Aim of this experiment: find the share of Cd replaced by Hg that brings the mean nearest-neighbour distance of CdTe (zinc blende) to 2.8674 Å (tolerance 0.0004 Å). Method: PBE, as implemented in VASP 6.6.1. For this question, only the settings 0, 25, 50, 75 and 100 % are open to us in the runs.

The starting point is 25 %, with a result of 2.8684 Å. This is too high, and one point alone does not tell us which way to move. The second run, at 50 %, gives 2.8722 Å. The last step took us further from the target. Going to the other side, at 0 %, gives 2.8662 Å. The target of 2.8674 Å is enclosed by the results for 0 % and 25 %, two neighbouring settings, but the tolerance is met by neither. The nearer result belongs to 25 % and is 2.8684 Å. If one joins the two results by a straight line, it crosses the target at about 14 %.